**Search for the biaxial strain in the (11-20) plane that gives CdCoO2 (R-3m) the wanted density**

Here the question is at what biaxial strain in the (11-20) plane the density of CdCoO2 (R-3m) comes to 7.812 g/cm³ within 0.004 g/cm³, and it is answered by PBEsol calculations run in the unnamed plane-wave code. Runs are restricted to -3.6, -2.4, -1.2 and 0 %.

The search begins at 0 %, where the result is 7.732 g/cm³.

So far the result is too low, and stretching a crystal usually lowers its density. The search therefore moves to -1.2 %, where the value is 7.757 g/cm³.

The linear estimate based on the last two runs is about -3.8 %. Running at the nearest available setting, -3.6 %, yields 7.812 g/cm³.

This lies within the tolerance, so the search ends here.

In the table that follows, each run mentioned above appears in the order in which it was performed.

\begin{tabular}{lr}
\hline
strain (\%) & density (g/cm³) \\
\hline
0 & 7.732 \\
-1.2 & 7.757 \\
-3.6 & 7.812 \\
\hline
\end{tabular}